We look for the thickness of a film with (100) faces that brings the mean nearest-neighbour distance of TaAsP (C2/m) to 2.526 Å (tolerance 0.001 Å), using MACE-MPA-0+D3(BJ) in MACE. Runs are possible only at 4, 8, 12 and 16.1 Å.

Starting at 16.1 Å, the calculation returns 2.528 Å.

The first run sits at an end of the available range, and its value is too high. This leaves settings on one side only. The next run uses 8 Å and gives 2.516 Å.

The runs at 8 Å and 16.1 Å enclose the target. Between them lies 12 Å, which gives 2.526 Å.

The result is close enough to the target of 2.526 Å. The search stops here.